## Searching films that contain tin for a set surface energy

We searched 14 films that contain tin for a surface energy of 0.40 J/m² within 0.03 J/m², running PBE in the unnamed plane-wave code on one candidate at a time. Earlier calculations had given the mean nearest-neighbour distance for every candidate, as listed below.

| candidate | crystal structure | film | mean nearest-neighbour distance (Å) |
|---|---|---|---|
| Ge2Sn2C(010) | Cm | 5.9 Å | 2.26 |
| Sn4PbTe2S3(11-20) | R3m | 8.6 Å | 2.77 |
| Cs2SnI6(111) | Fm-3m | 20.9 Å | 3.19 |
| Mg2Sn2As3(11-20) | R3m | 4.0 Å | 2.72 |
| NiAuSn8(010) | C222 | 5.8 Å | 2.72 |
| Na6ZnSn2(010) | C2/m | 8.2 Å | 2.95 |
| Si3Ge4Sn2C(010) | Imm2 | 7.9 Å | 2.34 |
| Sn2SeS(11-20) | R-3m | 8.4 Å | 2.70 |
| SnSeS(110) | Imma | 10.8 Å | 2.60 |
| Sn3Bi2(0001) | P-3m1 | 7.0 Å | 3.14 |
| Cu3AuSn4(010) | C2/m | 6.4 Å | 2.64 |
| SnPbTeS(11-20) | R3m | 6.6 Å | 2.74 |
| AuPtSn8(010) | C222 | 5.9 Å | 2.81 |
| SiGeSn3C3(11-20) | R3m | 3.6 Å | 1.93 |

The choice was guided by earlier results for films that contain tin: a larger mean nearest-neighbour distance mostly went with a lower surface energy.

The first candidate was Si3Ge4Sn2C(010), with a surface energy of 0.81 J/m². Since the result was too high, we chose Na6ZnSn2(010), with a larger mean nearest-neighbour distance of 2.95 Å. It gave 0.39 J/m². This was the crystal the search had been looking for, found after two runs.